# Searching crystals that contain aluminium for a target elastic constant C11

Using PBEsol in Quantum ESPRESSO, we calculate the elastic constant C11 of 11 crystals that contain aluminium one at a time until one lies within 9 GPa of 504 GPa. The table below lists the formation energy of each candidate from earlier calculations.

\begin{tabular}{lr}
\hline
candidate & formation energy (eV/atom) \\
\hline
AlInSbP (P-4m2) & -0.173 \\
Al2InN3 (I-4m2) & -0.946 \\
ScAl2GaN4 (R-3m) & -1.204 \\
AlGaBi2 (I-42d) & 0.084 \\
Al2AsP (P-4m2) & -0.502 \\
Al2PN (P-4m2) & -0.755 \\
Al2InSbAs2 (I-4m2) & -0.231 \\
ZnAlPS (R3m) & -0.709 \\
AlCu3 (Fm-3m) & -0.178 \\
Al4As3P (P-43m) & -0.468 \\
MgZrAlIr (F-43m) & -0.642 \\
\hline
\end{tabular}

Earlier results for crystals that contain aluminium show that those with a higher formation energy mostly have a lower elastic constant C11. This guides the choice of the next candidate. For ZnAlPS, the first candidate, the calculation gives 144 GPa. The value is too low. ScAl2GaN4, with a lower formation energy of -1.204 eV/atom, comes next and gives 500 GPa. The search ends with this crystal, which meets the target after two runs.